Which biaxial strain in the (001) plane gives Sn4TeSe2S5 (Cm) a density of 4.799 g/cm³? A result within 0.008 g/cm³ counts as a hit. Runs are made with r2SCAN in VASP 6.6.1. Settings in between cannot be run. The allowed settings are 0, +0.75, +1.5 and +2.25 %.

We begin with 0 %. This gives 4.908 g/cm³. The last result was too high. The next step follows from the fact that stretching a crystal usually lowers its density. We therefore try +1.5 %. The run gives 4.798 g/cm³. This value is close enough to the target. No further runs are needed.